**Search over biaxial strain in the (0001) plane for a wanted mean nearest-neighbour distance of SiC (P6_3mc)**

This workflow looks for the biaxial strain in the (0001) plane that brings the mean nearest-neighbour distance of SiC (P6_3mc) to 1.866 Å, allowing a deviation of 0.002 Å, and answers the question with PBE calculations in VASP. The available settings are -3, -2, -1 and 0 %, and runs at any other setting are not possible.

Starting at 0 %, the workflow obtains 1.894 Å. The latest result is too high. The next setting is taken from the side indicated by the fact that stretching a crystal usually moves its atoms apart, so the search proceeds to -2 %, where the value is 1.866 Å. The result is within the tolerance, so the workflow accepts it and stops the search.